Here is how I looked for the biaxial strain in the (110) plane that brings the mean nearest-neighbour distance of TiO2 (P4_2/mnm) to 1.9299 Å, within 0.0030 Å. All runs used PBEsol in ABINIT. Runs are possible at -3, -1.5, 0, +1.5 and +3 % and at no setting in between.

The run at 0 % came first, with 1.9447 Å.

With the current value too high, and given that stretching a crystal usually moves its atoms apart, the sensible next step was -3 %. It produced 1.9083 Å.

A linear estimate from the last two runs gives about -1.2 %. Running at -1.5 %, the nearest setting available, gave 1.9284 Å.

With that, the target of 1.9299 Å is met within the tolerance, and the search is done.